**Candidates among films that contain indium for a wanted surface energy**

The target was a surface energy of 0.660 J/m², within 0.030 J/m². The candidates were 9 films that contain indium. I calculated one at a time, with r2SCAN in VASP.

Below is what earlier calculations give for the mean nearest-neighbour distance of each candidate.

| candidate | crystal structure | film | mean nearest-neighbour distance (Å) |
|---|---|---|---|
| GaInS3(001) | C2/m | 21.0 Å | 2.3421 |
| AlInSbP(11-20) | R3m | 10.7 Å | 2.4694 |
| InAuO2(10-10) | R-3m | 4.8 Å | 2.0238 |
| InAg3(10-10) | P-3m1 | 10.4 Å | 2.8592 |
| In2Pd(010) | I4/mmm | 5.5 Å | 2.8648 |
| In3As2N(100) | I-4m2 | 8.1 Å | 2.3840 |
| AlGaIn3P5(11-20) | R3m | 8.1 Å | 2.4120 |
| GaInO3(11-20) | R3c | 10.5 Å | 1.9402 |
| InN(10-10) | wurtzite | 12.3 Å | 2.1146 |

Among films that contain indium, a larger mean nearest-neighbour distance mostly goes with a lower surface energy. That guides the choice here.

1. First up was AlGaIn3P5(11-20). The result was 0.740 J/m².
2. The result was above the target. So I went to a larger mean nearest-neighbour distance and chose InAg3(10-10) (2.8592 Å). That gave 0.508 J/m².
3. A straight line through the two latest results hits the target at a mean nearest-neighbour distance of about 2.5662 Å. The best match left is AlInSbP(11-20), at 2.4694 Å, and it gave 0.642 J/m².

This one fits, so I stopped here.